## Which of the crystals of three elements has the wanted formation energy?

Out of 10 crystals of three elements, which one has a formation energy of −2.37 eV/atom (within 0.07 eV/atom)? To find out, we calculated the formation energy for the candidates one after the other, using LDA in SIESTA. We start from the mean nearest-neighbour distances of the candidates, which were calculated before:

| candidate | mean nearest-neighbour distance (Å) |
|---|---|
| Zr5SiN6 (C2/m) | 2.112 |
| Ca4SiBr4 (P-43m) | 2.865 |
| PdBi2S6 (C2/m) | 2.350 |
| Ta2NbN3 (P-6m2) | 2.199 |
| TaSeO (Cmmm) | 2.204 |
| In5Sb4As (R3m) | 2.748 |
| Zr2HfSe6 (P-31m) | 2.653 |
| BaGa3Au2 (P-3m1) | 2.740 |
| BaSrH4 (P4/mmm) | 2.554 |
| CrW3O12 (Cm) | 1.762 |

Our choice was guided by earlier results for crystals of three elements, where those with a larger mean nearest-neighbour distance mostly also have a higher formation energy. We started with BaSrH4, which gives −0.71 eV/atom. This is higher than we want, so we went to CrW3O12, whose mean nearest-neighbour distance of 1.762 Å is smaller. We get −2.35 eV/atom. That is close enough, so this is the one.